## Tuning the volume per atom of BPO4 (I-4) by strain along [100] under uniaxial stress

Problem: find the strain along [100] under uniaxial stress at which the volume per atom of BPO4 (I-4) reaches 10.466 Å³ within 0.008 Å³. The volume per atom is calculated with r2SCAN+D4 in VASP. Calculations are available only at the following settings: -0.5, 0, +0.5 and +1 %.

Run 1: at +0.5 %, result 10.413 Å³.

The current result is too low, and stretching a crystal usually gives it more volume. The search therefore moves to +1 %. Result: 10.465 Å³. The result lies within the tolerance, so the search ends here.